Finding the biaxial strain in the (0001) plane that gives TaW4C5 (P-6m2) its target density

We want the biaxial strain in the (0001) plane at which the density of TaW4C5 (P-6m2) comes to 14.380 g/cm³, give or take 0.050 g/cm³, and we are finding it with PBEsol in VASP. Only 0, +1.5, +3 and +4.5 % are open to us as settings for the runs.

First up is the run at +3 %, which gives 14.707 g/cm³. So far the result is too high. Since stretching a crystal usually lowers its density, we moved to +4.5 % next, and that gave 14.355 g/cm³.

That is within the tolerance, so the search ends here after two runs. For exactly 14.380 g/cm³, interpolation between the runs gives a setting of about +4.39 %.